Question: which biaxial strain in the (001) plane gives MgSiN2 (I-42d) a mean nearest-neighbour distance of 1.859 Å, to within 0.001 Å? Runs with GPAW 26.7.0 at the PBE level settle it. We can run at 0, +0.75, +1.5 and +2.25 % and at no other setting.

The run at 0 % comes first and gives 1.854 Å. So far the result is too low, and stretching a crystal usually moves its atoms apart. The search therefore moves to +0.75 %, with 1.857 Å. A linear estimate from the last two runs puts the target at about +1.25 %, so we run the closest setting, +1.5 %, and get 1.860 Å. The target, 1.859 Å, is met within tolerance, and the search ends.